# A search among crystals of four elements for a given Young's modulus

Which of 12 crystals of four elements reaches a Young's modulus of 52.2 GPa within 7.0 GPa? We answer this by calculating each candidate in turn with PBE in SIESTA. Each candidate already has a calculated volume per atom, shown in the table.

```
candidate             volume per atom (Å³)
NaLiBrCl (R3m)                       22.00
Ba2TaSnO6 (Fm-3m)                    15.57
Mg2SiSnO6 (R3)                       10.48
CsRbMnF6 (F-43m)                     19.22
InBAsP (Pmm2)                        19.81
Zn2Hg2Te3S (Pmm2)                    29.63
Cs3Rb2I3Br2 (I4/mmm)                 50.32
Zn4CdSe4S (R3m)                      23.86
Li2Cu2AgCl5 (C2/m)                   21.65
Ba2MgWO6 (Fm-3m)                     13.76
SrPbS2O6 (Pm)                        15.14
Ca4Li2CdAg (R-3m)                    27.87
```

Among crystals of four elements, a larger volume per atom mostly goes with a lower Young's modulus, according to earlier results. The search uses this to pick the next candidate.

We begin with Mg2SiSnO6, which gives 223.1 GPa. The result exceeds the target. We therefore pick Zn2Hg2Te3S, whose volume per atom is larger at 29.63 Å³, and obtain 51.9 GPa. The search therefore ends with this crystal after two runs.